The question is at which pressure the longitudinal speed of sound of CaF2 (fluorite) reaches 7.325 km/s, within 0.060 km/s. Calculations with PBEsol in VASP answer it. Runs are available only at 0, 4, 8 and 16 GPa.

Run one is at 0 GPa and gives 6.647 km/s. The starting setting was the most extreme one available. Its value fell short of the target. Settings on the far side do not exist, so the search moved the other way. With 8 GPa, the value is 7.321 km/s. The search finished after two runs. The last result is within the tolerance.